Target: maximum gap near the Fermi level of 1.271 eV (tolerance 0.050 eV). Candidates: 8 point defects in crystals that contain niobium. Method: LDA, the unnamed code, one candidate per run. The table lists the distance to the site's neighbours of every candidate, taken from earlier calculations.

```
candidate    crystal structure                      defect  mean distance to neighbours (Å)
Ta3NbO10                    Pm                        5% F                             2.05
Li2NbBiO6                  R-3                      25% Sn                             2.05
LiNbO2                P6_3/mmc   N-doped, cell of 32 atoms                             2.07
Ti2NbVO8                    Cm  Pb-doped, cell of 36 atoms                             2.40
Cs2Nb2I3Br3               Amm2  Se-doped, cell of 30 atoms                             2.59
LiNbO3                     R3c                     12.5% K                             2.47
LaYNb2O8                    C2  Mo-doped, cell of 24 atoms                             1.86
TaNb2VO10                 Amm2                      25% Ti                             1.87
```

Trend used for selection, valid for point defects in crystals that contain niobium: a larger distance to the site's neighbours usually goes with a smaller maximum gap near the Fermi level, according to earlier results.

The first candidate is Li2NbBiO6 with 25% Sn. Its maximum gap near the Fermi level is 1.663 eV. The result exceeds the target. The next choice, N-doped LiNbO2, has a larger distance to the site's neighbours of 2.07 Å and gives 1.300 eV. This crystal fits the search, which ends after two runs.